## A search among crystals of the CsCl type for a given density

To find a crystal among 12 crystals of the CsCl type whose density equals 12.9 g/cm³ within 0.4 g/cm³, we calculated the density candidate by candidate using revPBE in SIESTA 5.4.2.

Each candidate's mean atomic mass was known beforehand and is given in the table below.

| candidate | mean atomic mass (u) |
|---|---|
| ReW | 185 |
| YHg | 145 |
| NaBr | 51 |
| ZrRu | 96 |
| ZrIr | 142 |
| AlRu | 64 |
| LiZn | 36 |
| ZrOs | 141 |
| InMo | 105 |
| TiRu | 74 |
| HfRu | 140 |
| WMo | 140 |

The choice of candidates was guided by earlier results for crystals of the CsCl type, in which a higher mean atomic mass mostly goes together with a higher density. We began with InMo, for which the calculation yields 9.3 g/cm³. The value falls short of the target, and we therefore selected ZrIr, whose mean atomic mass of 142 u is higher. Its calculation gives 13.0 g/cm³. This candidate is accordingly the crystal in question, which brought the search to an end.